Which of 9 crystals of space group Pmn2_1 that contain silicon attains a lattice parameter c of 5.1436 Å, within a tolerance of 0.0400 Å? Candidates are calculated in turn, at the WC level in SIESTA.

The table below gives the mean atomic mass of each candidate, which is known in advance.

| candidate | mean atomic mass (u) |
|---|---|
| HfNiSi2 | 73.3 |
| PdPtSi2 | 89.4 |
| PdPtSiGe | 100.6 |
| NiPtSi2 | 77.5 |
| Si3Sn | 50.7 |
| V2CoRuSi2 | 53.0 |
| ScVSi2 | 38.0 |
| CoPtSi2 | 77.5 |
| CoNiSi2 | 43.4 |

For crystals of space group Pmn2_1 that contain silicon, previous results indicate that the lattice parameter c tends to be larger when the mean atomic mass is higher. This tendency informs which candidate is tried. The first candidate is PdPtSiGe, whose lattice parameter c comes out at 6.0882 Å. This is too high, so a crystal with a lower mean atomic mass is taken next: HfNiSi2, whose mean atomic mass is 73.3 u. It gives 5.1259 Å. The target of 5.1436 Å is matched to within the tolerance, and the search among the crystals stops here.